The question is at which biaxial strain in the (0001) plane the volume per atom of Si3GeO8 (P3) reaches 16.991 Å³, to within 0.070 Å³. We answer it by calculation with PBEsol in VASP. It is worth stating the constraint explicitly: the only settings available for runs are -2.4, -1.2, 0, +1.2 and +2.4 %.

The first run, at 0 %, gives 16.319 Å³. The value so far is too low. Since stretching a crystal usually gives it more volume, the next setting should lie on the side this indicates, and so we take +2.4 %, which gives 17.017 Å³. This result is within the tolerance, so the search is finished. If we interpolate between the runs, the value of exactly 16.991 Å³ falls near +2.31 %.